**Crystals that contain strontium: matching a target bulk modulus**

Among 12 crystals that contain strontium, one with a bulk modulus of 87 GPa is sought. The tolerance is 5 GPa. Candidates are calculated one after the other with PET-OMat-S in UPET 0.3.1. For each candidate, the mean nearest-neighbour distance is known from previous calculations. The table collects these values.

```
candidate           mean nearest-neighbour distance (Å)
Sr4Ca4Ge3Sn (Pm)                                  3.172
Sr2ZrVO6 (P4/mmm)                                 2.152
SrMnPb2 (I4/mmm)                                  3.087
Sr2MgS3 (P-3m1)                                   2.860
K5Sr2Bi3 (I4/mmm)                                 3.641
SrCa (R-3m)                                       4.088
BaSrIn4P4 (P-3m1)                                 2.767
BaSrPt2P2 (P-3m1)                                 2.721
SrVAs2 (I4/mmm)                                   2.749
BaSrCa8 (P4/m)                                    3.925
SrFe2SnO6 (P4/mmm)                                2.102
SrLaBi (I4/mmm)                                   3.483
```

Earlier results for crystals that contain strontium show a trend. Those with a larger mean nearest-neighbour distance mostly have a lower bulk modulus. This guides the choice. The rule applies only to crystals that contain strontium. SrLaBi is calculated first. Its bulk modulus is 30 GPa. The value falls short. A smaller mean nearest-neighbour distance should help. BaSrPt2P2 has 2.721 Å and gives 80 GPa. The result is below the target. So a crystal with a smaller mean nearest-neighbour distance comes next: Sr2ZrVO6, at 2.152 Å. It yields 155 GPa. No crystal was found. By the guiding rule, the mean nearest-neighbour distance should lie between 2.152 Å and 2.721 Å. None of the remaining candidates has a mean nearest-neighbour distance in that window. The nearest value was 80 GPa, for BaSrPt2P2. The target was 87 GPa.